The biaxial strain in the (001) plane at which Al3AsN2 (I-4m2) reaches a chosen in-plane stress

At which biaxial strain in the (001) plane does the in-plane stress of Al3AsN2 (I-4m2) reach −1.6 GPa, within 0.2 GPa? To answer this I ran calculations with PET-OMAD-S in UPET. As it stands, we can compute results at -1.5, -0.75, +0.75 and +1.5 % and at no other settings.

At −1.5 %, the first calculation gave −2.2 GPa. With the result too low, I relied on the fact that more stretching needs more tensile stress. That points towards −0.75 %, which gave −1.1 GPa. I was not able to find a setting that reaches the target. The results for −1.5 % and −0.75 %, which are adjacent among the available settings, bracket −1.6 GPa without either being within the tolerance. The closest result is that of −0.75 %, −1.1 GPa. On a straight line between the two, the target would be reached at about −1.09 %.